AM05 calculations in SIESTA are used to identify, among 11 crystals that contain nitrogen, a crystal whose effective hole mass equals 0.605 mₑ within 0.020 mₑ. One candidate is calculated at a time. The following table lists the candidates together with their band gap, taken from earlier calculations.

| candidate | structure | band gap (eV) |
|---|---|---|
| InBN2 | R3m | 0.9 |
| Al2Ga4P3N3 | C222 | 1.0 |
| Al6GaAs6N | Cm | 0.6 |
| Ta3NbN4 | C2 | 0.4 |
| AlGa2N3 | Cm | 2.6 |
| Al2GaBN4 | I-42m | 3.0 |
| AlGaIn2N4 | I-4 | 1.1 |
| AlN | wurtzite | 4.2 |
| YAlN2 | P3m1 | 1.9 |
| InBN2 | P3m1 | 0.8 |
| Sc2AlInN4 | Cm | 1.2 |

In previous results for crystals that contain nitrogen, the band gap and the effective hole mass tend to rise together, so a larger band gap is taken to indicate a larger effective hole mass when candidates are selected.

Sc2AlInN4 is calculated first and gives 0.475 mₑ. A larger band gap is sought next because the value is too low, and AlGa2N3, with a band gap of 2.6 eV, gives 0.506 mₑ. The result lies below the target, and the next candidate is therefore Al2GaBN4, whose band gap is larger at 3.0 eV. A value of 0.609 mₑ is obtained. With this value, the target of 0.605 mₑ is reached, and this crystal was taken as the answer after three runs.